This section searches for the biaxial strain in the (001) plane that brings the density of HfN (rock salt) to 14.605 g/cm³, within 0.070 g/cm³. All runs use r2SCAN in VASP. Only the settings -3, -1.5, 0, +1.5 and +3 % are open to us for calculations.

We begin with a run at 0 %, which gives 13.927 g/cm³. So far the result is too low. We know that stretching a crystal usually lowers its density. This points to -1.5 %, which yields 14.270 g/cm³. A straight line through the last two runs reaches the target at about -3.0 %. The nearest available setting is -3 %, which gives 14.627 g/cm³. This meets the target of 14.605 g/cm³ within the tolerance, and the search finishes after three runs.

The following table summarises each run of this search in the order it takes place.

| strain (%) | density (g/cm³) |
|---|---|
| 0 | 13.927 |
| -1.5 | 14.270 |
| -3 | 14.627 |